The task is to find the biaxial strain in the (10-10) plane at which the minimum direct gap of TaCu3Te3Se (R3m) reaches 1.457 eV, within 0.010 eV. We answer it with PBEsol calculations in Quantum ESPRESSO. Calculations are available only at -2.4, -1.2, 0, +1.2 and +2.4 %, so the answer has to be chosen from among these settings.

The first run, at 0 %, gives 1.552 eV.

The value is above the target, but one run alone does not show the direction, so we try +2.4 % next and obtain 1.562 eV.

The value moved away from the target. A run on the other side, at -1.2 %, gives 1.461 eV.

This meets the target of 1.457 eV within the tolerance, which ends the search.